How the in-plane stress of MgTe (wurtzite) depends on biaxial strain in the (0001) plane

The question is at which biaxial strain in the (0001) plane the in-plane stress of MgTe (wurtzite) reaches 0.4 GPa, within 0.1 GPa. I answered it with optB88-vdW calculations in SIESTA. Any run would have to use one of -1.5, -0.75, +0.75 and +1.5 %.

I started at −1.5 %. That gives −1.0 GPa. The current value is too low. The relevant fact here is that more stretching needs more tensile stress. Following it, the next setting is −0.75 %. That run gives −0.5 GPa.

From the last two runs, a linear estimate gives about +0.60 %. The closest available choice is +0.75 %. The result there is 0.5 GPa. That is within the tolerance, so the search stops here.